Take 8 films with (10-10) faces. We're looking for an electron affinity of 2.78 eV, to within 0.06 eV. We compute one candidate at a time, with TPSS in VASP. Structures first, then these numbers. The structures were relaxed with PBEsol. Here is what earlier calculations give for the band gap of each candidate.

```
candidate       crystal structure                    film  band gap (eV)
GaN(10-10)                      –  8 Å, Ga at the surface           1.69
Pb3SeS2(10-10)              P-3m1                   3.7 Å           0.86
BP(10-10)                wurtzite                   8.3 Å           0.72
AlN(10-10)               wurtzite                  13.5 Å           2.87
BaCl2(10-10)                P-62m                  20.8 Å           4.83
Ga2InN3(10-10)                  –  8 Å, In at the surface           0.33
SiGe3(10-10)               P6_3mc        13.7 Å, H-capped           0.69
Mg2ZnO3(10-10)              P-3m1                  10.4 Å           0.19
```

Here is a useful trend. Among films with (10-10) faces, when the band gap is larger, the electron affinity is mostly smaller. Earlier results show this. We follow it.

The first run is SiGe3(10-10), and it gives 3.71 eV. The value is too high, so we move to a larger band gap. We take AlN(10-10) (2.87 eV) and get 2.76 eV. That matches 2.78 eV. This is the one. It took two runs.